A target electron affinity among single layers that contain sulfur

Which of 13 single layers that contain sulfur has an electron affinity of 6.112 eV, within 0.100 eV? To answer this, SCAN calculations are run in VASP 6.6.1 on one candidate after another. Structural relaxation had been carried out with r2SCAN before the properties were calculated. For each candidate, the band gap is already known from earlier calculations. These values are listed below.

```
candidate   band gap (eV)
ZrHf2TiS8             1.1
Zr3TiS8               1.1
Pt3Te4S2              0.5
HfSn3Se2S6            0.8
Bi2S2O                2.2
HfSeS                 1.0
Pt3Se4S2              1.7
Hf3SnSe2S6            0.4
Al6Se5S               2.3
Zr2HfTiS8             1.1
Sb2S2O                2.2
Al3Se2S               2.3
Hf3TiS8               1.1
```

Earlier results suggest a useful rule for single layers that contain sulfur: where the band gap is larger, the electron affinity is mostly smaller. The search followed this rule in choosing candidates.

For HfSn3Se2S6, the first candidate, the electron affinity is 5.793 eV.

As this is below the target, the next candidate is Pt3Te4S2, whose band gap of 0.5 eV is smaller. Its calculation yields 4.262 eV.

The result for Pt3Te4S2 moved away from the target, contrary to the rule of thumb, which shows that the band gap is not the only factor. The search nevertheless continues. With the result too low, Hf3SnSe2S6 is chosen next for its smaller band gap of 0.4 eV. It gives 6.061 eV.

Since this lies within the tolerance, the crystal in question is the one sought, and the search stops after three runs.